Among 10 crystals that contain zinc, the one with a minimum direct gap of 1.8 eV, within 0.1 eV, is sought. The minimum direct gap is calculated for one candidate at a time with PBE+D3 in Quantum ESPRESSO 7.5. Prior to these calculations, all structures had been relaxed with PBEsol. The candidates are listed below together with their mean atomic masses, which are known in advance.

```
candidate       structure  mean atomic mass (u)
ZnCu2SiTe4            I-4                  91.4
Mg3Zn5SeS7           P3m1                  44.0
ZnCd2SeS2           I-4m2                  72.2
ZnCdTe2               R3m                 108.2
LiZnAs       half-Heusler                  49.1
Zn2SiGeN4              Pc                  35.9
Zn3Be2Se2S3           R3m                  46.8
ZnCd2SeS2            Imm2                  72.2
ZnCdSe2              P3m1                  83.9
MgZn2Te3             P3m1                  89.6
```

For crystals that contain zinc, a higher mean atomic mass has been found in earlier results to go mostly with a smaller minimum direct gap, and the selection was guided accordingly.

The first candidate is LiZnAs, for which a minimum direct gap of 0.8 eV is obtained.

This result is too low, so a crystal with a lower mean atomic mass is taken next: Zn2SiGeN4, with a mean atomic mass of 35.9 u. It gives 2.8 eV.

A linear estimate from the two most recent results points to a mean atomic mass of about 42.5 u. The nearest remaining candidate is Mg3Zn5SeS7, with 44.0 u, for which 1.8 eV is obtained.

Mg3Zn5SeS7 meets the target with 1.8 eV, after three runs.